## Search among crystals that contain indium for a given band gap

This search covers 12 crystals that contain indium. It seeks a band gap of 2.32 eV (tolerance 0.20 eV) and calculates it with HSEsol in VASP for one candidate at a time. Before these calculations, each structure was relaxed with PBEsol.

Known mean atomic masses of the candidates:

| candidate | mean atomic mass (u) |
|---|---|
| YSc3Ga3In2Sb9 (P31m) | 97.7 |
| NbInO4 (Cmmm) | 45.3 |
| InB3P4 (P-43m) | 33.9 |
| Y2ScInO6 (R3) | 43.4 |
| InBPN (P3m1) | 42.7 |
| In4Sb3P (P-43m) | 106.9 |
| InAuSb2 (P3m1) | 138.8 |
| ScAl4GaIn2O12 (P1) | 32.2 |
| VInC2 (R3m) | 47.4 |
| GaIn4Sb2P3 (Cm) | 86.5 |
| GaIn2P3 (P3m1) | 65.4 |
| Sc2AlInN4 (Pmm2) | 36.0 |

Earlier results show a pattern for crystals that contain indium. Those with a higher mean atomic mass mostly have a smaller band gap, which guides the next pick.

The first candidate is YSc3Ga3In2Sb9. Its band gap comes out at 0.00 eV. That is too low, so a crystal with a lower mean atomic mass is next: VInC2, at 47.4 u. It gives 1.22 eV. The result falls short, so the search moves to a lower mean atomic mass: ScAl4GaIn2O12 (32.2 u) yields 4.86 eV. The last two results, on a straight line, call for a mean atomic mass near 42.8 u. InBPN comes closest with 42.7 u and gives 0.65 eV. Joining the last two results by a straight line points to a mean atomic mass of about 38.5 u. Among the rest, Sc2AlInN4, at 36.0 u, is closest. Its result is 2.35 eV. This is the crystal that was sought, and the search ends.